Selection of crystals that contain bromine by band gap

To find which of 12 crystals that contain bromine came to a band gap of 5.11 eV, within 0.20 eV, candidates were calculated singly in GPAW 26.7.0 with PBEsol+D3.

Below, each candidate is listed with its volume per atom, taken from earlier calculations.

| candidate | structure | volume per atom (Å³) |
|---|---|---|
| Ga2PBr | R3m | 25.19 |
| Be2Br3Cl | Cm | 24.20 |
| CsCdI2Br | Pmmm | 36.91 |
| K2SrH2Br2 | P4/mmm | 30.52 |
| LiBr | wurtzite | 23.68 |
| CsCdBr3 | cubic perovskite | 32.40 |
| Cs2CdPbBr6 | Fm-3m | 35.67 |
| Al2PBr | R3m | 25.03 |
| BeBrCl | Ima2 | 23.11 |
| CsGeBr3 | cubic perovskite | 32.24 |
| BeBr2 | Ibam | 25.10 |
| CuSbBr4 | P2/m | 26.50 |

The search was guided by a trend seen earlier for crystals that contain bromine: where the volume per atom was larger, the band gap was mostly smaller.

The search began with CsCdBr3, which gave 0.69 eV. The result was too low, so a crystal with a smaller volume per atom was taken next: BeBrCl, whose volume per atom is 23.11 Å³. It gave 5.57 eV. A straight line through the last two results put the target at a volume per atom of about 23.99 Å³. Of the remaining candidates, Be2Br3Cl came nearest, at 24.20 Å³, and it gave 5.28 eV. The crystal therefore met the requirement, and the search stopped here.